At what strain along [100] under uniaxial stress does the uniaxial stress of CuAgAu2Sn2 (Immm) come to -0.394 GPa, within 0.100 GPa? To find out, calculations were run with PBEsol in VASP 6.6.1. Calculations are available only at the settings -2, -1, +1 and +2 %.

Starting at +2 %, the calculation produces 1.249 GPa.

The value so far is too high. Since more stretching needs more tensile stress, the next run used -1 %, which gave -0.368 GPa.

Since this value is within the tolerance of the target value, no further runs are needed.